Calculations with PBE in VASP are used to find the pressure at which TaWMo2Si4Ge4 (Imm2) has a density of 9.24 g/cm³, to within 0.04 g/cm³. The choice is limited to 0, 5, 10 and 20 GPa, because runs were possible only at these settings.

The first run, at 10 GPa, gives 9.44 g/cm³. Up to this point the value was too high. It is known that pressure raises the density, so the search moved to 0 GPa and obtained 8.98 g/cm³.

A linear estimate based on the last two runs points to about 5.7 GPa. We therefore run at 5 GPa, the closest available setting, and obtain 9.22 g/cm³. The result lies close enough to 9.24 g/cm³ to count as a match, and the search stopped here.